At which share of Ta replaced by V does the density of states near the Fermi level of TaN (WC type) reach 0.24 states/eV per atom, within 0.01 states/eV per atom? This is answered with PBEsol calculations in the unnamed code. Runs are available only at 0, 33.3, 66.7 and 100 %.

First run, at 0 %: 0.06 states/eV per atom. The first run used the setting at one end of the range, and its value came out too low. That leaves only the settings on one side, so 33.3 % is tried next. It gives 0.12 states/eV per atom.

A straight line through the last two runs reaches the target at about 100 %. The nearest available setting, 100 %, gives 0.24 states/eV per atom. This meets the target of 0.24 states/eV per atom within tolerance, so no further runs are needed.

Complete run log, in sequence:

```
share replaced (%)  DOS within 0.4 eV of the Fermi level (states/eV per atom)
0                                                                        0.06
33.3                                                                     0.12
100                                                                      0.24
```